**Finding the strain along [1-100] under uniaxial stress that gives InP (wurtzite) the wanted mean nearest-neighbour distance**

For InP (wurtzite), we search for the strain along [1-100] under uniaxial stress that gives a mean nearest-neighbour distance of 2.5793 Å, within 0.0010 Å. Each run uses GFN1-xTB in tblite. The workflow accepts only -1.6, -0.8, 0, +0.8 and +1.6 % as settings, so the answer has to come from this list.

The first run, at +0.8 %, gives 2.5902 Å. With the value too high, we turn to -0.8 %, because stretching a crystal usually moves its atoms apart. This run gives 2.5826 Å.

A straight line through the last two points meets the target at roughly -1.49 %. At -1.6 %, the nearest setting, we get 2.5772 Å. We find no setting that hits 2.5793 Å. The results for -1.6 % and -0.8 % sit on either side of it, both outside the tolerance. Of the two, -1.6 % is closer, with 2.5772 Å. A straight line through both results crosses 2.5793 Å near -1.29 %.

The table gives the full list of runs in the order in which they were made.

```
strain (%),mean nearest-neighbour distance (Å)
0.8,2.5902
-0.8,2.5826
-1.6,2.5772
```